# Tuning the density of MgZnO2 (R3m) through the biaxial strain in the (10-10) plane

Using PBE in VASP, we search for the biaxial strain in the (10-10) plane at which the density of MgZnO2 (R3m) equals 4.20 g/cm³ to within 0.01 g/cm³. Here the choice is limited: a run can be performed at -2, -1, 0, +1 and +2 %, and at no other setting.

Our first run is made at 0 % and returns 4.11 g/cm³.

We know that stretching a crystal usually lowers its density. With the current value too low, this points us toward −1 %, and the run there gives 4.16 g/cm³.

The straight line through the two most recent runs crosses the target at about −1.8 %. Taking the closest available setting, −2 %, we find 4.20 g/cm³.

Since this is within the tolerance of the target, the search ends at this point.